This section reports on a search for the biaxial strain in the (110) plane at which WSi2 (I4/mmm) attains a volume per atom of 13.1 Å³, with a tolerance of 0.1 Å³. All runs use HSE06 in the unnamed plane-wave code. Calculations can be carried out only at the following settings: -3, -1.5, 0, +1.5 and +3 %.

The initial run was made at 0 % and produced 13.4 Å³.

The value obtained so far is too high. Since stretching a crystal usually gives it more volume, the next run was made at -1.5 %, which gives 13.0 Å³. The search is therefore complete, having required two runs in total.